## Tuning the density of CdHgTeS (P3m1) by biaxial strain in the (0001) plane

This section determines the biaxial strain in the (0001) plane for which the density of CdHgTeS (P3m1) is 6.45 g/cm³ within 0.02 g/cm³. All runs use PBEsol in VASP 6.6.1. Runs are available at -2, -1, 0, +1 and +2 % and at no intermediate or further settings.

The run at 0 % is the first and gives 6.61 g/cm³. The result so far is too high. Since stretching a crystal usually lowers its density, the next run used +2 %, which gave 6.46 g/cm³. The result is within the tolerance, which ends the search. In total, two runs were needed.